We want the biaxial strain in the (111) plane at which TiRuTe (half-Heusler) has a band gap of 0.74 eV, with a tolerance of 0.01 eV. Each run is a PBEsol calculation in FLEUR. All structures had first been relaxed with r2SCAN. The properties were then calculated with another method. For this question, the set of allowed settings is fixed: 0, +1.5, +3 and +4.5 %.

The first setting tried is +4.5 %, which gives 0.48 eV. The result of the first run, made at the edge of the range of settings, was below the target. This leaves settings on one side only. Of these, +3 % is run next, with the result 0.53 eV. Continuing in the same direction, we run at +1.5 %. The result is 0.62 eV. The linear estimate from the last two runs is about -0.5 %. At 0 %, the nearest available setting, the result is 0.74 eV. The run at 0 % gives 0.74 eV and meets the target. In total, four runs were made.